Searching among crystals that contain gallium for a given band gap

Which of 12 crystals that contain gallium has a band gap of 0.27 eV, within 0.05 eV? The band gap is calculated with PBEsol in the unnamed code, one candidate at a time.

For each candidate, the mean nearest-neighbour distance is already available from previous calculations.

| candidate | structure | mean nearest-neighbour distance (Å) |
|---|---|---|
| Ga2InSbAs2 | P3m1 | 2.5421 |
| Al5Ga2Sb2As5 | R3m | 2.4861 |
| Ga2Tl2TeSe3 | Fmm2 | 2.6670 |
| GaInS3 | R3c | 2.4171 |
| Sc2Al3Ga | R-3m | 2.7942 |
| Ga3Bi2P | Imm2 | 2.4894 |
| Sc3GaN4 | Fmmm | 2.1824 |
| ScGa2 | cubic Laves | 2.7686 |
| GaCl2 | Pnna | 2.3317 |
| GaIn5SbP5 | P3m1 | 2.5259 |
| AlGa4SbP4 | Cm | 2.3820 |
| Sc3AlGaInN6 | Cm | 2.1512 |

The choice is guided by earlier results for crystals that contain gallium. In these, a larger mean nearest-neighbour distance mostly accompanies a smaller band gap.

1. For the first candidate, Sc3AlGaInN6, the calculated band gap is 1.26 eV.
2. Since the value is too high, the search moves to a larger mean nearest-neighbour distance. AlGa4SbP4, with 2.3820 Å, gives 0.64 eV.
3. A linear estimate places the target at a mean nearest-neighbour distance of about 2.5197 Å. Among those not yet calculated, GaIn5SbP5 comes closest with 2.5259 Å. It yields 0.00 eV.
4. The last two results, taken on a straight line, point to a mean nearest-neighbour distance near 2.4652 Å. The next candidate is therefore Al5Ga2Sb2As5, at 2.4861 Å, which gives 0.27 eV.

This crystal is the one sought, and the search ends.